### Selecting among crystals that contain tantalum by mean nearest-neighbour distance

Using r2SCAN in the unnamed plane-wave code, we calculate the mean nearest-neighbour distance of 12 crystals that contain tantalum one by one until we find a value within 0.030 Å of 2.256 Å.

Each candidate's mean atomic mass is known beforehand and appears in the table below.

\begin{tabular}{lrr}
\hline
candidate & structure & mean atomic mass (u) \\
\hline
TaO2 & rutile & 70.98 \\
TaNb3PN3 & Pm & 66.58 \\
RbLiTa2O6 & R32 & 55.03 \\
Ta4Al3 & P6/mmm & 114.96 \\
ScTaC2 & R-3m & 62.48 \\
ZrTaV4 & Cm & 79.32 \\
TaGa3 & I4/mmm & 97.53 \\
Sc2TaNbO8 & P2 & 40.98 \\
Ba2TaAsO6 & Fm-3m & 62.65 \\
TaW & P4/nmm & 182.39 \\
Ta2SiGe4Pb & P-42m & 110.96 \\
Ta5C3 & P6\_3/mcm & 117.60 \\
\hline
\end{tabular}

Earlier results for crystals that contain tantalum show that those with a higher mean atomic mass mostly have a larger mean nearest-neighbour distance. We use this to guide the choice of the next candidate.

Run 1: Ta4Al3, giving 2.641 Å.

Since the value is too high, the next choice is ScTaC2, whose mean atomic mass of 62.48 u is lower. It yields 2.246 Å.

That meets the requirement, and this crystal is the one the search was after. The search took two runs.